Looking through films with (10-10) faces for a given surface energy

The question is which of 11 films with (10-10) faces has a surface energy of 3.85 J/m², within 0.06 J/m². I calculated the surface energy for one candidate at a time, with PBEsol in the unnamed code. From earlier calculations we have the mean nearest-neighbour distance for each candidate:

| candidate | crystal structure | film | mean nearest-neighbour distance (Å) |
|---|---|---|---|
| Ba2SrPt3Sb3(10-10) | R32 | 9.1 Å | 2.777 |
| MgTe(10-10) | NiAs type | 10.9 Å | 2.911 |
| CuAu5Sn6(10-10) | P-3m1 | 3.7 Å | 2.686 |
| Ti3In3Ir2(10-10) | P-62m | 12.6 Å | 2.651 |
| CsCaBr3(10-10) | P6_3/mmc | 6.7 Å | 2.998 |
| ThGaRh(10-10) | P-62m | 6.1 Å | 2.674 |
| FePd(10-10) | R-3m | 4.6 Å | 2.458 |
| LiC6(10-10) | P6/mmm | 3.7 Å | 1.465 |
| Zn5Au(10-10) | P-62m | 16.5 Å | 2.633 |
| AlGa3In2N6(10-10) | P31m | 4.9 Å | 1.911 |
| Mg2Zn3CdO6(10-10) | P31m | 14.9 Å | 1.956 |

Earlier results for films with (10-10) faces show that those with a larger mean nearest-neighbour distance mostly have a lower surface energy. I used that to choose among the candidates.

AlGa3In2N6(10-10) came first. Its surface energy is 1.71 J/m². Too low, so I picked LiC6(10-10), whose mean nearest-neighbour distance is smaller at 1.465 Å. Its result is 3.86 J/m². So this is the crystal that meets 3.85 J/m².